Screening crystals of space group P-6m2 for a target density

Target: a density of 8.14 g/cm³, within 0.30 g/cm³, among 12 crystals of space group P-6m2. Candidates are calculated one at a time with PBE in CP2K. Candidates and their known mean atomic mass:

| candidate | mean atomic mass (u) |
|---|---|
| AlSb2P3 | 60.6 |
| La2TiMoN4 | 59.7 |
| Zr2TaC3 | 66.6 |
| GaInBi2O6 | 69.8 |
| TiPbN2 | 70.8 |
| BaSrZr2S6 | 60.0 |
| Zr2SO | 57.6 |
| Cd3Sn3B2C2 | 73.9 |
| ZrTiC2 | 40.8 |
| W4MoN5 | 90.1 |
| HfTaGaCo3 | 101.0 |
| Al3Ir | 68.3 |

Earlier results for crystals of space group P-6m2 show that those with a higher mean atomic mass mostly have a higher density. This guides the choice of candidates.

The search begins with AlSb2P3, which gives 3.89 g/cm³. That is too low. Next comes a crystal with a higher mean atomic mass: W4MoN5, at 90.1 u. It gives 14.56 g/cm³. By a linear estimate from the last two results, the target lies at about 72.4 u in mean atomic mass. Next is Cd3Sn3B2C2 (73.9 u): 6.56 g/cm³. No remaining candidate has a mean atomic mass between 73.9 u and 90.1 u, the range implied by the results so far and by the search rule. The search therefore ends without a match. Closest value: 6.56 g/cm³, for Cd3Sn3B2C2.